Which biaxial strain in the (001) plane gives BaSb2 (P2_1/m) a volume per atom of 35.9 Å³? The tolerance is 0.1 Å³. Runs with r2SCAN in VASP settle this. Only the settings -1.5, 0, +1.5 and +3 % are available for runs.

The search starts at 0 %. The value there is 36.2 Å³. The result up to now is too high. The relevant fact is that stretching a crystal usually gives it more volume. This points toward −1.5 %. At −1.5 % the value is 35.8 Å³.

The tolerance is met. The search is complete after two runs. By interpolation, the value of 35.9 Å³ lies at about −1.12 %.